At what thickness of a film with (001) faces does the mean nearest-neighbour distance of ZnO (rock salt) come to 2.130 Å, within 0.001 Å? To find out, calculations were run with vdW-DF-cx in SIESTA. Calculations are available only at the settings 6.4, 10.7, 14.9 and 19.2 Å.

At 6.4 Å, the first calculation yields 2.120 Å. The result of the first run, made at an end of the range, is too low. Only settings on one side are left, and 10.7 Å comes next, giving 2.126 Å. A further step in the same direction is needed, as the target was not yet reached. At 14.9 Å, the result is 2.130 Å. This meets the target of 2.130 Å within the tolerance, and the search concludes after three runs.